### Surface energy among films that contain indium

Which of 11 films that contain indium has a surface energy of 0.724 J/m², within 0.030 J/m²? The surface energy is calculated for one candidate at a time, with SevenNet-0 in SevenNet. The table below gives the mean nearest-neighbour distance for each candidate. The values come from earlier calculations.

```
candidate           crystal structure    film  mean nearest-neighbour distance (Å)
TaInO4(010)                      P2/c  11.6 Å                               1.9651
AlGaIn2N4(11-20)                 P3m1   6.7 Å                               1.9571
AlInSbP(11-20)                   P3m1   6.4 Å                               2.5193
YScAlInN4(010)                     Cm   3.5 Å                               1.9146
AlIn2Sb3(100)                   I-4m2   4.5 Å                               2.7412
In3Sb2P(010)                     Imm2  13.4 Å                               2.6824
AlGa2In2As5(11-20)                R3m   8.3 Å                               2.4971
InAgSe2(110)                    I-42d   6.4 Å                               2.5894
InCuO2(11-20)                    R-3m  10.1 Å                               1.9170
ScInN2(010)                      Pmmn   6.9 Å                               2.2550
GaInSbP(11-20)                   P3m1   6.3 Å                               2.5220
```

For films that contain indium, those with a larger mean nearest-neighbour distance mostly have a lower surface energy. This guides the choice. We begin with AlGa2In2As5(11-20) and get 0.442 J/m². The value is too low. A smaller mean nearest-neighbour distance should help, so we try ScInN2(010) (2.2550 Å). It gives 0.717 J/m². So this is the crystal we wanted. It meets 0.724 J/m².